Among 15 crystals of three elements, which one reaches a band gap of 3.759 eV within 0.200 eV? r2SCAN calculations in VASP test one candidate at a time.

The mean nearest-neighbour distance of each candidate is known from earlier calculations and is listed below.

| candidate | mean nearest-neighbour distance (Å) |
|---|---|
| Hf6AlSn (Pm-3) | 2.82 |
| SiGeO4 (P312) | 1.64 |
| ZrGeO4 (P-42_1m) | 1.93 |
| ZrHf2C3 (P2_1/m) | 2.32 |
| Al8SbAs7 (Pm) | 2.47 |
| Y2In3N5 (Immm) | 2.35 |
| Si3Ge3N8 (Pm) | 1.77 |
| CaZn3F8 (Pm-3m) | 2.20 |
| LuCo3B2 (P6/mmm) | 2.19 |
| Hf3AlN2 (Immm) | 2.25 |
| Fe3Pd3Pt2 (P-4m2) | 2.69 |
| Ti3Nb2Ru5 (P2/m) | 2.67 |
| Rb4MoS4 (P-43m) | 2.78 |
| Cs2GeF6 (Fm-3m) | 2.12 |
| TaNbGe2 (R-3m) | 2.62 |

For crystals of three elements, earlier results link a larger mean nearest-neighbour distance to a smaller band gap in most cases. The choice of the next candidate follows this trend.

The search starts with TaNbGe2, which gives 0.000 eV. To raise the result, a crystal with a smaller mean nearest-neighbour distance is taken: ZrGeO4 (1.93 Å). Its result is 3.149 eV. A straight line through the two latest results gives about 1.80 Å for the mean nearest-neighbour distance. The nearest candidate left, Si3Ge3N8 at 1.77 Å, gives 3.867 eV. The result lies within the tolerance, so this crystal is the one sought. The search took three runs.